Among 12 crystals that contain magnesium, we looked for a shear modulus of 14.33 GPa, within 2.00 GPa. The shear modulus was computed with MACE-MPA-0 in MACE for one candidate at a time.

The candidates and their mean nearest-neighbour distance, taken from earlier calculations, are given below.

\begin{tabular}{lrr}
\hline
candidate & structure & mean nearest-neighbour distance (Å) \\
\hline
Mg2Ge & antifluorite & 2.77 \\
Mg3Sn & P6\_3/mmc & 3.16 \\
MgZn4CdO6 & R3 & 2.01 \\
MgCd2HgSe4 & Pmm2 & 2.65 \\
MgGeAsP & P-4 & 2.44 \\
MgZnSe2 & Pmc2\_1 & 2.52 \\
MgCO3 & R-3c & 1.46 \\
LaMg & CsCl type & 3.43 \\
Mg4CdTe4Se & R-3m & 2.94 \\
Mg4SnO5 & R-3m & 2.17 \\
Mg2CdHg3O6 & C2/m & 2.06 \\
Mg2ZnCdO4 & R-3m & 2.17 \\
\hline
\end{tabular}

For crystals that contain magnesium, earlier results show that the shear modulus is mostly lower where the mean nearest-neighbour distance is larger. The search made use of this.

We began with MgZn4CdO6, which gives 33.74 GPa. The result exceeds the target. MgZnSe2, with its larger mean nearest-neighbour distance of 2.52 Å, gives 19.53 GPa. To lower the result, we chose MgCd2HgSe4, whose mean nearest-neighbour distance is larger (2.65 Å). This gives 13.90 GPa. This is the crystal that was sought.